To find where the mean nearest-neighbour distance of Ga3SbAs2 (P3m1) comes to 2.4905 Å, within 0.0004 Å, we vary the share of Ga replaced by Al and calculate each setting with PET-OMAD-S in UPET. Only the settings 0, 33.3, 50, 83.3 and 100 % are available for calculation.

The search opens at 33.3 % with a result of 2.4822 Å.
That is too low, and one run does not show which way to go, so we try 0 %. It gives 2.4815 Å.
The result moved away from the target, so we go the other way, to 50 %, which returns 2.4878 Å.
A linear estimate from the last two results points to about 71 %. We run the closest setting, 83.3 %, and get 2.4905 Å.
This one is within the tolerance, and the search finishes.

Here are all the runs, in the order they were made.

\begin{tabular}{lr}
\hline
share replaced (\%) & mean nearest-neighbour distance (Å) \\
\hline
33.3 & 2.4822 \\
0 & 2.4815 \\
50 & 2.4878 \\
83.3 & 2.4905 \\
\hline
\end{tabular}